Biaxial strain in the (11-20) plane as a control on the in-plane stress of In2O3 (R-3c)

This search targets an in-plane stress of 3.1 GPa, within 0.4 GPa, for In2O3 (R-3c). The variable is the biaxial strain in the (11-20) plane, and PET-OMAD-S+D3(BJ) calculations in UPET 0.3.1 supply each value. Only the settings -1.5, -0.75, +0.75 and +1.5 % enter the calculations, so the answer must come from among them.

At -0.75 %, the first calculation yields -1.8 GPa.

The search now has a value that is too low. Because more stretching needs more tensile stress, it turns to +1.5 %, and this run produces 3.3 GPa.

This meets the target of 3.1 GPa within the tolerance, so no further runs are needed.